## The work function of films that contain tellurium and a search for a chosen value

Which of 14 films that contain tellurium has a work function of 5.043 eV, within 0.070 eV? To find out, we calculate the work function with r2SCAN in the unnamed plane-wave code, one candidate at a time. Earlier calculations already give the mean nearest-neighbour distance of each candidate, as listed in the following table.

```
candidate         crystal structure                     film  mean nearest-neighbour distance (Å)
ThSbTe(100)                  P4/nmm                    4.4 Å                                 3.18
Cu3SbTe4(100)                 I-42m                    6.0 Å                                 2.59
AuPd2Te6(10-10)               P-31m                   12.3 Å                                 2.65
InCd2Te3(001)                     –   9 Å, Cd at the surface                                 3.01
La2SbTe3(100)                P4/nmm                    6.6 Å                                 3.13
Pd3Te4Se2(10-10)                  –  11 Å, Se at the surface                                 2.63
Zn2InTe3(001)                     –   9 Å, Zn at the surface                                 2.82
Ta4InTe4Se4(001)              F-43m                   16.8 Å                                 2.61
GeSnSb2Te5(010)                  Cm                    9.3 Å                                 2.85
Pd4As4TeSe3(110)                  –   9 Å, Te at the surface                                 2.46
Pd2Te3(11-20)                   R-3                   10.6 Å                                 2.67
Pd3Te4S2(10-10)                   –   11 Å, S at the surface                                 2.56
BaMo3Te3(0001)               P6_3/m                    9.1 Å                                 2.80
LaBiTe2O(110)                P4/nmm                    6.4 Å                                 2.68
```

A useful guide here comes from earlier results for films that contain tellurium. In these, a larger mean nearest-neighbour distance is mostly found together with a smaller work function, and we chose candidates accordingly.

Our first choice is Pd3Te4Se2(10-10), with a calculated work function of 5.372 eV.

This is too high, so we next take a crystal with a larger mean nearest-neighbour distance: BaMo3Te3(0001), whose mean nearest-neighbour distance is 2.80 Å. It gives 3.328 eV.

A straight line through the last two results puts the target at a mean nearest-neighbour distance of about 2.66 Å. Of the candidates left, Pd2Te3(11-20) comes nearest, with 2.67 Å, and it gives 5.035 eV.

So this is the crystal that was sought, and the search ends at this point.